This section describes a search: at which strain along [100] under uniaxial stress does the band gap of AlGa2SbAs2 (Imm2) come to 1.60 eV, within 0.01 eV? The calculations were done with PBE0@PBE, using GPAW. We took the structures as relaxed with r2SCAN and did not relax them again. We can run the calculation at 0, +0.75, +1.5 and +2.25 %, and at no other setting.

We start at 0 % and obtain 1.73 eV. Because the first run already sat at the end of the range and came out too high, every remaining setting lies on one side of it. We therefore continued with +1.5 % and obtained 1.65 eV. A straight line through the last two runs reaches the target at about +2.44 %. The nearest available setting is +2.25 %, which gives 1.60 eV. This is within the tolerance, so the search ends here.